Matching a chosen minimum direct gap among crystals that contain tin: a worked exercise

We are given 16 crystals that contain tin. We look for one whose minimum direct gap equals 2.8 eV to within 0.1 eV. Each candidate is calculated separately with rSCAN in VASP. The crystal structures were relaxed beforehand with r2SCAN.

For all candidates, the mean atomic mass is known in advance. The values are as follows.

| candidate | structure | mean atomic mass (u) |
|---|---|---|
| Si4SnC5 | Imm2 | 29.1 |
| Sr2TiSnO6 | Pmm2 | 43.8 |
| TiPtSn2Se8 | C2/m | 92.7 |
| Si3Sn | R3m | 50.7 |
| Si3SnO8 | P-4m2 | 27.6 |
| SnO2 | C222_1 | 50.2 |
| Cu2ZnSnS4 | I-42m | 54.9 |
| MoSnS4 | I-4 | 57.1 |
| SnO2 | Pbcn | 50.2 |
| MgSnAs2 | I-42d | 73.2 |
| ZrSnS4 | I-4 | 56.4 |
| CsLaSn2O6 | P4/mmm | 60.5 |
| ZnSn2Pb3S6 | P4mm | 93.1 |
| ZnSn2O3 | C2/m | 58.5 |
| Hf2SiSnO8 | Pm | 52.6 |
| SrCaSn2O6 | Fm-3m | 46.1 |

Earlier results for crystals that contain tin show a trend. Those with a higher mean atomic mass mostly have a smaller minimum direct gap. We use this to guide the choice.

We start with CsLaSn2O6. The calculation gives 2.0 eV. Too low. Next comes SnO2 (C222_1), with a lower mean atomic mass of 50.2 u. It yields 2.8 eV. The tolerance is met. We have found the crystal after two runs.